**Which of the crystals of space group P-6m2 that contain silicon has the density I need**

Among 12 crystals of space group P-6m2 that contain silicon, I wanted one with a density of 6.698 g/cm³, to within 0.200 g/cm³. The density was calculated with PBE in GPAW 26.7.0 for one candidate at a time.

I had the mean atomic mass for every candidate beforehand. Here it is:

| candidate | mean atomic mass (u) |
|---|---|
| Hf6AlSiC4 | 97.8 |
| BaAlSi | 64.1 |
| SiC | 20.0 |
| TaSiC2 | 58.3 |
| Ti6AlSiC4 | 32.5 |
| YRu3SiSn | 89.8 |
| AlCu4Si | 51.5 |
| Al6SiGe | 32.8 |
| Zr6AlSiC4 | 54.2 |
| TiNbSi2 | 49.2 |
| Co2Ni2SiGe | 56.0 |
| ZnSiN2 | 30.4 |

Among crystals of space group P-6m2 that contain silicon, a higher mean atomic mass has mostly gone with a higher density in earlier results, so I let that guide which candidate to try.

The first candidate is Ti6AlSiC4, and its density comes out as 4.346 g/cm³. Below the target, so I went to a higher mean atomic mass. Co2Ni2SiGe (56.0 u) gives 8.191 g/cm³. The linear estimate from the last two points gives a mean atomic mass of about 46.9 u. Of the remaining crystals, TiNbSi2 comes closest at 49.2 u, with 5.236 g/cm³. By a straight line through the two latest results, the target lies near a mean atomic mass of 52.6 u. So next is AlCu4Si, at 51.5 u: 6.667 g/cm³. This is the crystal I was looking for, so the search ends here.